The question considered here is at which strain along [110] under uniaxial stress the band gap of SiC (zinc blende) reaches 3.015 eV, to within 0.010 eV. It is answered by calculations with PBE0 in PySCF. Before these calculations, the structures were relaxed with a different method, PBEsol. Calculations can be performed only at the following settings: -2.4, -1.6, -0.8 and 0 %.

The initial run is made at -0.8 %. It gives 3.108 eV. The result lies above the target. To establish which way to move, a second run is made at -1.6 %, yielding 3.019 eV. This value lies within the tolerance, so no further runs are needed.